For Al3Ni9C (P4/mmm), which biaxial strain in the (001) plane gives an in-plane stress of 2.80 GPa? Within 0.60 GPa is close enough. Calculations with PET-OMat-S in UPET 0.3.1 will tell. Only a fixed set of settings is allowed: -2.4, -1.2, +1.2 and +2.4 %.

At +2.4 %, the starting point, the value is 4.83 GPa. The result so far is too high. Physics gives a guide here: more stretching needs more tensile stress. Following it, we choose −1.2 % and obtain −3.10 GPa.

From the last two runs, a linear estimate gives roughly +1.5 %. The closest setting we can use is +1.2 %. There the value is 2.65 GPa. The target is met, so the search finishes.